**Screening crystals that contain sodium for a target maximum zone-centre phonon frequency without LO shift**

To identify which of 8 crystals that contain sodium has a maximum zone-centre phonon frequency without LO shift of 258.68 cm⁻¹, within 9.00 cm⁻¹, candidates are calculated singly with PET-MAD-S 1.6+D3(BJ) in UPET 0.3.1. Earlier calculations give the following values of mean nearest-neighbour distance for the candidates.

```
candidate   structure  mean nearest-neighbour distance (Å)
CsNa2CuTe2       P4mm                                 2.88
K5NaS3          P-62m                                 2.94
NaLiSe         P4/nmm                                 2.70
CsNa2CuS2        P4mm                                 2.57
Na3LiS4         P-3m1                                 2.48
Na2MoSnO6         R-3                                 2.00
NaAsF4           R-3m                                 2.15
NaAuSe         P4/nmm                                 2.81
```

In earlier results for crystals that contain sodium, the maximum zone-centre phonon frequency without LO shift is mostly lower when the mean nearest-neighbour distance is larger. This relation is used to select the next candidate.

The search starts with Na3LiS4, which gives 439.67 cm⁻¹. The value lies above the target, so NaAuSe, whose mean nearest-neighbour distance is larger at 2.81 Å, is calculated next. It gives 216.59 cm⁻¹. Drawing a straight line through the two latest results gives a mean nearest-neighbour distance of roughly 2.75 Å. Among the candidates left, NaLiSe (2.70 Å) is closest and gives 376.84 cm⁻¹. Outcome of the screening: no match. Expected range of mean nearest-neighbour distance, from the results and the search rule: 2.70 Å to 2.81 Å. Untried candidates in that range: none. Closest computed value: 216.59 cm⁻¹, for NaAuSe.